### Finding the share of Al replaced by Ga at which AlAgS2 (P3m1) has a desired Young's modulus

Using GPAW with PBEsol, we searched for the share of Al replaced by Ga that brought the Young's modulus of AlAgS2 (P3m1) to 81.4 GPa, within a tolerance of 1.0 GPa. Only the settings 0, 33.3, 66.7 and 100 % were available for the calculations.

At 0 %, the initial run resulted in 94.2 GPa. With the first result too high at an end of the available range, all remaining candidates lay on a single side. 33.3 % was tried next and gave 88.1 GPa.

A linear estimate based on the last two runs gave about 70 %, and the next calculation was made at the nearest setting, 66.7 %. It gave 81.7 GPa. This value fell within the tolerance, so the search was concluded after three runs.